# Search of films that contain iodine for a crystal of given ionisation energy

Question: which of 12 films that contain iodine reaches an ionisation energy of 5.89 eV, within 0.06 eV? I compute candidates one by one using PBE in GPAW 26.7.0. Structures had been relaxed with PBEsol prior to these runs.

Earlier calculations supply the following band gaps for the candidates.

| candidate | crystal structure | film | band gap (eV) |
|---|---|---|---|
| Ca2IN(11-20) | R-3m | 7.5 Å | 1.354 |
| Na2Li3I5(001) | – | 15 Å, Na at the surface | 4.118 |
| Zn2AsI(11-20) | P3m1 | 8.3 Å | 1.625 |
| Zn2PI(11-20) | P3m1 | 8.1 Å | 1.946 |
| LiI(001) | – | 15 Å, Li at the surface | 4.408 |
| AgAuI2(11-20) | R3m | 4.6 Å | 1.588 |
| PtI2(110) | P2_1/c | 10.3 Å | 0.595 |
| CsI(110) | CsCl type | 19.1 Å | 3.549 |
| Li3Cu2I5(001) | – | 15 Å, Cu at the surface | 0.435 |
| BiSI(010) | Pnma | 4.2 Å | 2.372 |
| Cd2PI(11-20) | P3m1 | 10.9 Å | 1.001 |
| Li3Ag2I5(001) | – | 15 Å, Ag at the surface | 1.034 |

Within films that contain iodine, earlier results link a larger band gap to a higher ionisation energy in most cases. I let this steer the search.

The search begins with Li3Ag2I5(001), with an ionisation energy of 4.98 eV.

Since the value falls short, I move to a larger band gap and choose Zn2PI(11-20) (1.946 eV). The result is 5.37 eV.

Fitting a straight line to the last two results gives a band gap of about 3.162 eV. The nearest candidate left is CsI(110), at 3.549 eV, which gives 4.93 eV.

For CsI(110), the value went the wrong way, which shows that the band gap is only part of the picture. Since the value falls short, I move to a larger band gap and choose LiI(001) (4.408 eV). The result is 5.86 eV.

The result is close enough to 5.89 eV. I take this crystal as the answer.